Problem: at which thickness of a film with (11-20) faces does the work function of TaN (WC type) reach 4.32 eV, within 0.02 eV? We answer this with PBEsol calculations in CP2K. Calculations are available only at the following settings: 4.4, 5.9, 7.3 and 8.8 Å.

Starting at 8.8 Å, the calculation yields 4.64 eV. Our first choice was an extreme setting, and it produced a value that is too high. Only one side of the range is left to search. Running 7.3 Å gives 4.60 eV.

Still short of the target, so we continue to 5.9 Å, which gives 4.55 eV. The last step helped but did not go far enough. At 4.4 Å the result is 4.31 eV. With this result inside the tolerance, the search ends after four runs.